## CdS (zinc blende): adjusting thickness of a film with (110) faces to reach a chosen minimum direct gap

We look for the thickness of a film with (110) faces that gives CdS (zinc blende) a minimum direct gap of 1.458 eV, to within 0.020 eV, using LDA in SIESTA 5.4.2. We can run the calculations only at 6.2, 10.3, 14.4 and 18.5 Å.

First run at 14.4 Å: 1.556 eV. Above target, direction unknown. Second run at 18.5 Å: 1.466 eV. That lies close enough to 1.458 eV, and the search ends after two runs.